The question here is at which pressure the mean nearest-neighbour distance of Al3Ga2InN6 (Cm) comes to 1.8800 Å, to within 0.0030 Å. Calculations with MACE-MPA-0 in MACE 0.3.16 are used to find it. We are restricted here to a fixed set of settings, namely 0, 4, 8 and 16 GPa.

A first run at 0 GPa gives a value of 1.9299 Å. We know that pressure usually brings the atoms closer together. With the current value too high, this points to 4 GPa as the next setting, and the run there gives 1.9158 Å. If we draw a straight line through the last two results, it meets the target near 14.2 GPa. We therefore run at 16 GPa, the closest available setting, and obtain 1.8798 Å. That lies close enough to the target of 1.8800 Å, and the search is complete after three runs.